### A screen of crystals of space group C2/m for a chosen band gap

The question was which of 9 crystals of space group C2/m had a band gap of 1.62 eV, within 0.06 eV. We calculated the band gap one candidate at a time, with PBEsol in VASP.

The mean atomic mass was already known for every candidate. It is listed below.

```
candidate   mean atomic mass (u)
Li3Cu2Cl5                  32.52
Si3Ge                      39.22
Ga5InN6                    45.62
Nb5Te2S2                   87.09
GaInAu2O4                  80.31
Hf2SiGeO8                  48.81
ZrW2O8                     53.35
SrHfFe4Ge4                 78.00
TaCu                      122.25
```

Earlier results for crystals of space group C2/m showed a pattern. Those with a higher mean atomic mass mostly had a smaller band gap. This guided the choice. TaCu was calculated first. The band gap was 0.00 eV. This was too low. We picked SrHfFe4Ge4, with a lower mean atomic mass of 78.00 u. The result was 0.00 eV. The value fell short, so we moved to a lower mean atomic mass. Li3Cu2Cl5, at 32.52 u, gave 1.61 eV. That was within the tolerance, so this crystal was the one sought. No more crystals were tried.